The task is to find which of 15 crystals of space group P3m1 has a maximum zone-centre phonon frequency without LO shift of 208.9 cm⁻¹, within 20.0 cm⁻¹. The maximum zone-centre phonon frequency without LO shift is calculated with PBEsol in the unnamed plane-wave code, one candidate at a time.

We begin from the bulk modulus of the candidates, available from earlier calculations and listed below.

| candidate | bulk modulus (GPa) |
|---|---|
| Mg2ZnCdO4 | 118.2 |
| TaMo3CN3 | 259.2 |
| Si2Ge3C | 92.2 |
| TaSi3C4 | 215.4 |
| NbMo3CN3 | 367.1 |
| MgZn2O3 | 135.6 |
| TiMo3CN3 | 353.4 |
| GaIn5Sb6 | 43.1 |
| NbSi3C4 | 211.6 |
| Si4SnC5 | 198.1 |
| B4PN3 | 252.7 |
| TaNb3CN3 | 237.8 |
| Al4PN3 | 150.9 |
| SiGe2Sn3 | 55.5 |
| MoSi3C4 | 224.8 |

The choice is guided by what earlier results show for crystals of space group P3m1: a higher bulk modulus usually comes with a higher maximum zone-centre phonon frequency without LO shift. First we calculate Al4PN3, which gives 750.0 cm⁻¹. This is too high, so the next candidate should have a lower bulk modulus: GaIn5Sb6, with a bulk modulus of 43.1 GPa. It gives 198.3 cm⁻¹. With this, the crystal that matches the target of 208.9 cm⁻¹ has been found.